**Which strain along [100] under uniaxial stress gives Ta2WMoP4 (Pmm2) the uniaxial stress we want**

What strain along [100] under uniaxial stress puts the uniaxial stress of Ta2WMoP4 (Pmm2) at -1.0 GPa? Within 0.2 GPa is good enough. We try settings one by one with PET-OMAD-S in UPET 0.3.1. The choices are -1, -0.5, +0.5 and +1 %. Those are the only settings we can run.

Start with -1 %. It comes out at -2.0 GPa.

The last value was too low. We know more stretching needs more tensile stress. That tells us the side to search. -0.5 % is next, and it gives -1.0 GPa. That is inside the tolerance. We end the search after two runs.